**Biaxial strain in the (0001) plane and the volume per atom of Cd2I3Cl (R-3m)**

We seek the biaxial strain in the (0001) plane for which the calculated volume per atom of Cd2I3Cl (R-3m) equals 33.331 Å³ within 0.050 Å³. All runs use PBE+D3(BJ) in Quantum ESPRESSO. Only the settings -0.8, 0, +0.8 and +1.6 % can be computed.

A first calculation at +1.6 % gives 34.322 Å³. The value so far is too high. Since stretching a crystal usually gives it more volume, the next setting is 0 %, which gives 33.669 Å³.

A linear estimate gives about -0.83 %. The next run uses the nearest available setting, -0.8 %, and yields 33.333 Å³. This meets the target of 33.331 Å³ within the tolerance. The search is complete.

The following table gives the runs in the sequence in which they were carried out.

```
strain (%)  volume per atom (Å³)
1.6                       34.322
0                         33.669
-0.8                      33.333
```